Selection of a candidate from crystals that contain magnesium on the basis of maximum zone-centre phonon frequency without LO shift

We sought, among 9 crystals that contain magnesium, a crystal with a maximum zone-centre phonon frequency without LO shift of 219 cm⁻¹, within 20 cm⁻¹. The maximum zone-centre phonon frequency without LO shift was calculated for one candidate at a time with SevenNet-0 in SevenNet.

Known values of mean atomic mass for the candidates are collected in the table below.

```
candidate,structure,mean atomic mass (u)
Mg2SiSnP4,I-4,40
MgZnO2,P-4m2,30
MgZnSn4O10,Amm2,45
MgTiB2O6,R-3,19
MgTa2O6,P-42_1m,54
MgZnGa4N4F4,F-43m,36
Mg4TeSe3,Cm,58
MgPtSb,half-Heusler,114
MgZn2Cd3O6,P3m1,49
```

Among crystals that contain magnesium, a higher mean atomic mass has in earlier results mostly gone with a lower maximum zone-centre phonon frequency without LO shift. The selection of candidates was guided accordingly.

The calculation for MgZn2Cd3O6, the first candidate, gives 548 cm⁻¹.

As the result exceeds the target, we turned to MgTa2O6, whose mean atomic mass is higher (54 u). The calculated value is 863 cm⁻¹.

The result for MgTa2O6 moved away from the target, contrary to the rule of thumb, so the mean atomic mass is evidently not the only factor. Being above the target, this result points to a higher mean atomic mass. MgPtSb, with 114 u, was therefore calculated next and gives 210 cm⁻¹.

Its value matches the target of 219 cm⁻¹ within the tolerance, so this is the crystal being looked for.